Target density in crystals of space group P2_1/c

Goal: a density of 4.08 g/cm³, within 0.10 g/cm³, among 12 crystals of space group P2_1/c. Method r2SCAN, program VASP, one crystal per run.

Listed below: candidates and mean atomic mass (known beforehand).

```
candidate  mean atomic mass (u)
NiIrGe2                   99.04
LuScAl2O6                 36.99
Li2CuF4                   21.92
Ba2ZrHfS6                 73.67
Na2Zn2O3                  32.11
Ge2O3                     38.65
CaBiO3                    59.41
YScAl2O6                  28.38
NaSb                      72.38
BiSbO4                    65.79
RbAuCl4                   70.71
Ba2Bi2O5                  85.85
```

For crystals of space group P2_1/c, earlier results give a trend: where the mean atomic mass is higher, the density is mostly higher. The choice of candidates follows this.

Began with LuScAl2O6, which gives 5.53 g/cm³. Above target. The next candidate, Li2CuF4, has a lower mean atomic mass of 21.92 u and returns 3.81 g/cm³. From the last two results, linearly, target at mean atomic mass ≈ 24.29 u. YScAl2O6 comes closest with 28.38 u and gives 4.11 g/cm³. This is the crystal sought. Search closed.